### Setting the volume per atom of Cu3Ag3Sn2 (Pm) through the biaxial strain in the (001) plane

Goal: the biaxial strain in the (001) plane at which Cu3Ag3Sn2 (Pm) has a volume per atom of 16.5 Å³, within 0.1 Å³. Calculations with PET-OMAD-S in UPET. Only -1.5, 0, +1.5 and +3 % are available as settings.

First run at 0 %: 16.0 Å³.

So far the value is too low. It is known that stretching a crystal usually gives it more volume, so the next run uses +3 % and gives 16.5 Å³. This lies within tolerance. No further runs are needed.